Goal of this search: a mean nearest-neighbour distance of 2.0116 Å for Mn3NiN (Pm-3m), with a tolerance of 0.0007 Å. The setting varied is strain along [001] under uniaxial stress. Calculations use PBEsol in VASP. Only a limited set of settings is available. It consists of -1.5, -0.75, 0, +0.75 and +1.5 %.

The search begins at 0 %, with a result of 2.0183 Å. Here the result is too high. It is known that stretching a crystal usually moves its atoms apart. Following this, we try -0.75 %. It yields 2.0119 Å. This is within the tolerance. The search ends.